### Solution: choosing one of the crystals of space group Cm that contain sulfur by its transverse speed of sound

Problem: which of 14 crystals of space group Cm that contain sulfur has a transverse speed of sound of 2.397 km/s, within 0.040 km/s? I calculate the transverse speed of sound with PBEsol in VASP, one candidate at a time.

Known in advance is the mean atomic mass of each candidate, as follows.

| candidate | mean atomic mass (u) |
|---|---|
| Cd4Te3S | 108.06 |
| Na2HgSnSe3S | 79.28 |
| In2Se2S | 83.93 |
| Na2ZnSnSe3S | 62.38 |
| Li2HgSiTe3S | 82.18 |
| Na2CdSnSe3S | 68.26 |
| Zn3Al3As2PS3 | 46.17 |
| Mg2TeS | 52.07 |
| Ga2Se2S | 65.89 |
| Mg4TeS3 | 40.12 |
| Y2Tl2Te3S | 125.18 |
| Mg2Zn4Te3S3 | 65.76 |
| Ga4Te2Se3S | 80.31 |
| CdHgS2 | 94.28 |

I choose using a trend from earlier results for crystals of space group Cm that contain sulfur: where the mean atomic mass is higher, the transverse speed of sound is mostly lower.

My first choice is Na2ZnSnSe3S, which gives 1.620 km/s. Since that falls short, I pick Mg4TeS3, with the lower mean atomic mass of 40.12 u. Its result is 2.374 km/s. With this I have found the crystal for the target of 2.397 km/s after two runs.